We search for the thickness of a film with (100) faces at which the band gap of Cd3SeS2 (Imm2) reaches 1.55 eV within 0.03 eV, computing each run with PBEsol in the unnamed code. Runs are possible only at 4.2, 6.3, 8.4 and 10.4 Å, and the search therefore stays within this set.

At 6.3 Å, the first calculation yields 1.65 eV. This is too high, and one run does not show which way to go, so we make a second run at 10.4 Å. It gives 1.43 eV.

The runs at 6.3 Å and 10.4 Å enclose the target. We place the next run at 8.4 Å and get 1.56 eV. That meets the tolerance, so no further run is needed.